Target: elastic constant C12 of 25 GPa, tolerance 2 GPa. Candidates: 11 crystals that contain gallium. Method: PET-MAD-S 1.6. Program: UPET 0.3.1. Calculations are made one candidate at a time.

Earlier calculations give the following values of formation energy for the candidates.

| candidate | structure | formation energy (eV/atom) |
|---|---|---|
| AlGa4Bi5 | I-4 | -0.023 |
| GaIn4Bi5 | R3m | -0.072 |
| Ga2InP3 | P3m1 | -0.439 |
| La2GaAu4Sb | R-3m | -0.721 |
| AlGaAg2S4 | I-4 | -0.795 |
| YScGaN3 | P3m1 | -1.397 |
| Ga5AsN4 | I-4m2 | -0.451 |
| Ga4InSb4As | R3m | -0.237 |
| Al2GaInBP5 | R3m | -0.364 |
| KMg2Ga | F-43m | 0.184 |
| Y3GaP4 | Pm-3m | -1.301 |

In earlier results for crystals that contain gallium, crystals with a higher formation energy mostly had a lower elastic constant C12, and this is used to direct the search.

Starting with KMg2Ga, the calculation yields an elastic constant C12 of 21 GPa.

To raise the result, AlGa4Bi5 is chosen, whose formation energy is lower (-0.023 eV/atom). Its value is 26 GPa.

The result agrees with the target of 25 GPa within the tolerance. This crystal is therefore the one sought, found after two runs.